Finding a target band gap among crystals of two elements

The question is which of 9 crystals of two elements has a band gap of 2.42 eV, within 0.08 eV. The band gap is calculated for one candidate at a time with B3LYP in PySCF 2.15.1. The crystal structures had been relaxed with LDA before these calculations.

Already available for all candidates is the mean atomic mass, as listed below.

```
candidate    structure  mean atomic mass (u)
GaAs          wurtzite                    72
AlSb       zinc blende                    74
HgSe       zinc blende                   140
GaSb          wurtzite                    96
ZnSe       zinc blende                    72
GaN           wurtzite                    42
GaP           wurtzite                    50
SiGe              Pmma                    50
InSb       zinc blende                   118
```

Among crystals of two elements, a higher mean atomic mass has mostly been found together with a smaller band gap in earlier results. The choice of the next candidate was guided by this.

The search is started with InSb. Its band gap is found to be 0.93 eV. Too low a value is found, so the search moves to a lower mean atomic mass. For AlSb, with 74 u, 2.46 eV is obtained. With this, the sought crystal is found, and no further candidates were calculated.